Here the search is over 11 crystals that contain nitrogen for a density of 9.84 g/cm³, allowing 0.30 g/cm³. The calculations are done one at a time with PBEsol in VASP.

Here is the mean atomic mass of every candidate, which is already available.

| candidate | mean atomic mass (u) |
|---|---|
| ZrTiN2 (R-3m) | 42 |
| H4NF (F-43m) | 6 |
| Si3N4 (P31c) | 20 |
| Mg2NCl (R-3m) | 25 |
| CsN (rock salt) | 73 |
| Mo2N (R-3m) | 69 |
| Ga8N7 (P1) | 44 |
| GaAlN2 (P1) | 31 |
| HfTaNO3 (Pmm2) | 70 |
| Ga3InN4 (Pm) | 48 |
| Ga2PN (R3m) | 46 |

Earlier results show that, for crystals that contain nitrogen, those with a higher mean atomic mass mostly have a higher density. The choice of candidates follows this. First up is H4NF, and its density is 1.95 g/cm³. This is too low. Going to a higher mean atomic mass leads to Mo2N, at 69 u, which gives 9.70 g/cm³. This crystal matches the target within tolerance, which ends the search.